Finding the biaxial strain in the (001) plane for a set density in GaIn3N4 (Pm)

At which biaxial strain in the (001) plane does the density of GaIn3N4 (Pm) come to 6.456 g/cm³, within 0.010 g/cm³? Calculations with PBE in VASP 6.6.1 answer this. Only the settings -1, 0, +1 and +2 % are available for this search.

The first run, at 0 %, gives 6.531 g/cm³. The value so far is too high. Since stretching a crystal usually lowers its density, the search moves to +2 %, which gives 6.375 g/cm³.

A straight line through the two latest results meets the target near +1.0 %. The closest available setting is +1 %, which gives 6.453 g/cm³. This lies within the tolerance, so the search stops here.